Calculations with PBEsol in VASP are used to determine the strain along [11-20] under uniaxial stress at which SiC (P6_3mc) attains a uniaxial stress of 9.2 GPa, to within 0.9 GPa. Runs are possible at no settings other than -2, -1, +1 and +2 %, so the question can be answered only to within the spacing of this set.

The search opens with a run at +1 %, which gives 4.6 GPa. It is known that more stretching needs more tensile stress. With the current value too low, this fixes the side on which the search must continue, and the run with +2 % returned 8.9 GPa. The result falls within the tolerance of the target, and the search is complete after two runs.